Search over pressure for a target lattice parameter a of LuMn4Al8 (I4/mmm)

This search looks for the pressure at which LuMn4Al8 (I4/mmm) reaches a lattice parameter a of 8.6705 Å, within 0.0080 Å. I ran the calculations with PBE in CP2K. I can only run calculations at the following settings: 0, 2, 4 and 8 GPa.

At 0 GPa, the first result was 8.7322 Å. The value so far is too high. Since pressure usually shortens the lattice parameters, I moved to 4 GPa, which gave 8.6519 Å.

I chose 2 GPa, which lies between 0 GPa and 4 GPa, because the target falls between their results. It gave 8.6908 Å. I found no setting that gives 8.6705 Å within the tolerance. The settings 2 GPa and 4 GPa are adjacent, and their results lie on either side of the target without reaching it. Of the two, 4 GPa comes closest with 8.6519 Å. Interpolating linearly, the target would be reached at about 3.0 GPa.